**Which biaxial strain in the (100) plane gives the wanted density for WSnO5 (Pm)**

To find the biaxial strain in the (100) plane that gives WSnO5 (Pm) a density of 6.57 g/cm³ (within 0.01 g/cm³), I ran GPAW with PBE at several settings. Keep in mind that the settings are limited to -0.8, 0, +0.8 and +1.6 %.

The first run, at +0.8 %, gave 6.41 g/cm³.

So far the value is too low. Since stretching a crystal usually lowers its density, the next setting should be −0.8 %. It gives 6.56 g/cm³. This lies within the tolerance of the target. The search took two runs.